We sought the biaxial strain in the (001) plane at which the mean nearest-neighbour distance of Au (fcc) reaches 2.86 Å to within 0.01 Å, using PBEsol calculations in GPAW. Runs are available at -2.25, -1.5, -0.75 and 0 % and at no other settings.

The first calculation, at 0 %, gave 2.90 Å.

The current result was too high, and given that stretching a crystal usually moves its atoms apart, the appropriate next setting was -0.75 %. This run returned 2.88 Å.

A straight line through the last two points reaches the target at about -1.50 %. The nearest available setting is -1.5 %, which gave 2.86 Å.

With this value inside the tolerance, the search was concluded.